# Selecting one of the crystals that contain silicon by its density

Among 12 crystals that contain silicon, we look for one with a density of 2.97 g/cm³ ± 0.30 g/cm³. Candidates are calculated one by one with PBEsol in VASP. Known values of mean atomic mass for all candidates:

```
candidate      structure  mean atomic mass (u)
Mg4SiPb           P4/mmm                 55.42
SiGePb2O8             P3                 53.59
HfSiSn2O8           Immm                 47.67
CsFe2SiAs           I4mm                 69.52
Ru4SiGe3              R3                 81.28
ZrPt4MoSi6            Pm                 94.67
SiSn2Pb           P2_1/m                118.18
Ca2GaSi             Amm2                 44.49
PdPtIr2Si2Ge2         Pm                110.92
ZrTaMoSi6             P2                 59.63
MgSi2               R-3m                 26.82
BaPtSi             P2_13                120.17
```

Earlier calculations on crystals that contain silicon show mean atomic masses and densities rising mostly together: a higher mean atomic mass tends to come with a higher density. The search relies on this.

For Mg4SiPb, the first candidate, the calculated density is 3.89 g/cm³.

The last result is above the target, so Ca2GaSi follows, whose mean atomic mass of 44.49 u is lower. It yields 3.04 g/cm³.

That matches the target of 2.97 g/cm³, and the search among the crystals stops here.